The question here is at which biaxial strain in the (001) plane the minimum direct gap of CaCl2 (fluorite) reaches 4.71 eV, within 0.01 eV. Calculations with PBE+D4 in CP2K 2026.2 are used to answer it. Calculations can be run only at the following settings: 0, +1, +2 and +3 %.

A first run at 0 % gives 4.85 eV.

The starting setting sat at the edge of what is available, and the value it produced is too high. That leaves only settings on one side. Running +2 % next gives 4.73 eV.

That step was in the right direction but too short. We go further, to +3 %, which gives 4.67 eV.

The target of 4.71 eV falls between the results of neighbouring settings +2 % and +3 %. Neither of these is within the tolerance, and there is no setting in between, so the search stops here. The closer of the two is +2 %, with 4.73 eV. On a straight line between the two results, 4.71 eV would be reached at about +2.3 %.